The lattice parameter c of ZrHf2TiO8 (R3m) and the pressure that delivers it

At what pressure does the lattice parameter c of ZrHf2TiO8 (R3m) reach 34.202 Å, to within 0.020 Å? Calculations with r2SCAN in the unnamed code answer the question. Only certain settings are open to the calculations here, namely 0, 2, 4, 6 and 8 GPa.

We begin at 0 GPa, which yields 34.358 Å. So far the value is too high. Since pressure usually shortens the lattice parameters, the next setting to try is 2 GPa, which gives 34.272 Å. Drawing a straight line through the two most recent results puts the target near 3.6 GPa. We run at 4 GPa, the closest setting on offer, and get 34.193 Å. That is within the tolerance, so the search stops here.